To find the strain along [010] under uniaxial stress at which the minimum direct gap of Ga2InN3 (Cm) comes to 0.53 eV within 0.01 eV, we ran PBEsol calculations in Quantum ESPRESSO. Only the settings -3, -2, -1 and 0 % were available for the runs.

The first run, at 0 %, gave 0.63 eV.

After the first run at the end of the range gave too high a value, the only settings left were on one side of it. We ran -1 % next. The result was 0.60 eV.

A straight line through the last two runs reached the target at about -3.3 %. The nearest available setting was -3 %, which gave 0.52 eV.

With that, the target was met and the search was closed.